A search of crystals that contain sulfur for a target minimum direct gap

In this example we ask which of 10 crystals that contain sulfur has a minimum direct gap of 3.134 eV, within 0.100 eV. The minimum direct gap is calculated for one candidate at a time, using AM05 in Quantum ESPRESSO 7.5. The crystal structures used here had previously been relaxed with PBE. The table below gives the mean atomic mass of each candidate, which is known in advance.

```
candidate,structure,mean atomic mass (u)
Zn4TeSe2S,Pm,72.39
Zn4CdS5,I-4m2,53.42
WS3,P4/ncc,70.00
RbLiSO4,P6_3,26.92
PbSO4,Pmn2_1,50.54
TaSbS5,Pm,66.14
HgSO4,F-43m,49.44
Pb4TeSe2S,Pm,143.30
Pb7Se5S2,Immm,136.38
Pb4TeSe2S,R3m,143.30
```

Earlier results for crystals that contain sulfur show that those with a higher mean atomic mass mostly have a smaller minimum direct gap. We use this trend to guide our choice.

To begin with, we calculate Pb7Se5S2 and find a minimum direct gap of 0.409 eV.

The result falls short of the target. Following the rule of thumb, we move to a lower mean atomic mass and calculate WS3, whose mean atomic mass is 70.00 u. The result is 0.975 eV.

The result lies below the target. We therefore turn to RbLiSO4, which has a lower mean atomic mass of 26.92 u, and obtain 5.467 eV.

If we draw a straight line through the last two results, we expect the target near a mean atomic mass of 49.29 u. The closest remaining crystal is HgSO4 (49.44 u), which yields 1.554 eV.

In summary, the search closes without a result. The results so far and the guiding rule point to a mean atomic mass between 26.92 u and 49.44 u, but no untried candidate lies in that range. Across four runs, the closest value was 1.554 eV, obtained for HgSO4.